## Biaxial strain in the plane normal to [001] as a control on the volume per atom of Lu (hcp)

Using PBE in the unnamed plane-wave code, we searched for the biaxial strain in the plane normal to [001] giving a volume per atom of 30.4 Å³ for Lu (hcp), to within 0.1 Å³. The available runs covered -4.15, -3.2, -1.14, 0 and +2.51 % and no other settings.

We started at 0 %, which gave 29.2 Å³.

The result so far was too low. It is known that stretching a crystal usually gives it more volume, so +2.51 % was chosen next and gave 30.3 Å³.

The value was within the tolerance, which ended the search.